## Finding the biaxial strain in the (001) plane that gives Na4BrCl3 (Pm-3m) a wanted volume per atom

We want the volume per atom of Na4BrCl3 (Pm-3m) to be 23.65 Å³, within 0.08 Å³, and vary the biaxial strain in the (001) plane to get there. The calculations use PET-MAD-S 1.6 in UPET. The available settings are 0, +1.5, +3 and +4.5 %. Runs at other values are not possible.

We start at 0 % and obtain 23.11 Å³. Current value: too low. Because stretching a crystal usually gives it more volume, the search moves toward +1.5 %. Result: 23.68 Å³. That is close enough to the target 23.65 Å³, and the search ends after two runs.